The aim is to find, among 13 crystals of two elements, one whose minimum direct gap is 2.340 eV within 0.200 eV. Candidates are done one at a time, with optPBE-vdW in VASP. Earlier calculations provide the volume per atom of every candidate. The table shows them.

```
candidate         volume per atom (Å³)
ZnS (P6_3mc)                    20.444
CO2 (P4_2/mnm)                  14.615
BP (zinc blende)                11.883
HgF (I4/mmm)                    19.812
HgS (P3_221)                    26.408
CaO (rock salt)                 14.153
SiGe (R-3m)                     22.155
ZnS (R3m)                       20.433
SrO (rock salt)                 17.637
SnI3 (R-3)                      50.352
BeO (rock salt)                  6.127
HfO2 (Pca2_1)                   11.309
ZnS (P3m1)                      20.433
```

For crystals of two elements, earlier results link volume per atom and minimum direct gap. A larger volume per atom usually comes with a smaller minimum direct gap. The next candidate is chosen on this basis.

1. The first candidate is ZnS (R3m). Its minimum direct gap comes out at 1.990 eV.
2. The result lies below the target. Next is HgF, with a smaller volume per atom of 19.812 Å³. It gives 2.264 eV.

This crystal is the one sought. No further candidates need checking.